Goal: a Fermi velocity of 2.987 ×10⁵ m/s for Pd (fcc), within 0.007 ×10⁵ m/s, by varying the pressure. All runs use PBEsol in VASP 6.6.1. Only the settings 0, 2, 4, 6 and 8 GPa are available for runs.

Starting at 0 GPa, the result is 2.953 ×10⁵ m/s.
Result of the first run, at the edge of the range: too low. The search therefore moves to the only side left and runs 4 GPa, obtaining 3.024 ×10⁵ m/s.
The linear estimate from the last two runs is about 1.9 GPa. The next run uses the nearest available setting, 2 GPa, and gives 2.989 ×10⁵ m/s.
The tolerance is met, which completes the search after three runs.